Using PET-MAD-S 1.6 in UPET 0.3.1, we calculate the c-axis lattice thermal conductivity at 300 K of 9 crystals of two elements one after the other until one of them comes within 3.00 W/(m K) of 20.37 W/(m K). Each candidate's mean atomic mass is already available and is shown in the table.

| candidate | structure | mean atomic mass (u) |
|---|---|---|
| GeSe2 | I-42d | 76.9 |
| SiO2 | I4_1/amd | 20.0 |
| La2O3 | R-3c | 65.2 |
| SiC | P3m1 | 20.0 |
| Si2Sn | I-4m2 | 58.3 |
| Si11Ge | P3m1 | 31.8 |
| GeO2 | I4_1/amd | 34.9 |
| MgF2 | rutile | 20.8 |
| Si3Ge5 | R3m | 55.9 |

In crystals of two elements, as earlier results show, the c-axis lattice thermal conductivity at 300 K mostly decreases as the mean atomic mass becomes higher. This served as our guide in the search.

For MgF2, the first candidate, the calculated c-axis lattice thermal conductivity at 300 K is 29.98 W/(m K).

Too high, so we move to a higher mean atomic mass. The candidate Si11Ge has 31.8 u and gives 43.56 W/(m K).

The result for Si11Ge moved away from the target, against the rule of thumb, so the mean atomic mass is not all that counts. We continue the search. To bring the value down, we take GeO2, which has a higher mean atomic mass (34.9 u). This gives 34.31 W/(m K).

The result is above the target. We therefore pick Si3Ge5, whose mean atomic mass is higher at 55.9 u, and obtain 22.33 W/(m K).

This crystal is the one the search was after. Finding it took four runs in total.